**Which biaxial strain in the (001) plane gives LaFe4P12 (Im-3) the wanted volume per atom**

The target was a volume per atom of 13.96 Å³ for LaFe4P12 (Im-3), within 0.02 Å³, reached by varying the biaxial strain in the (001) plane. The calculations used LDA in CP2K 2026.2. Runs were possible only at 0, +0.75, +1.5 and +2.25 %.

Run 1 was made at 0 % and gave 13.49 Å³. The value so far was too low. Since stretching a crystal usually gives it more volume, the next run used +0.75 %, which gave 13.65 Å³. A linear estimate from the last two runs put the target near +2.20 %. The run at +2.25 %, the closest setting available, gave 13.97 Å³. This was within the tolerance, and the search for 13.96 Å³ ended after three runs.

All runs described above are listed below in the order in which they were made.

```
strain (%)  volume per atom (Å³)
0                          13.49
0.75                       13.65
2.25                       13.97
```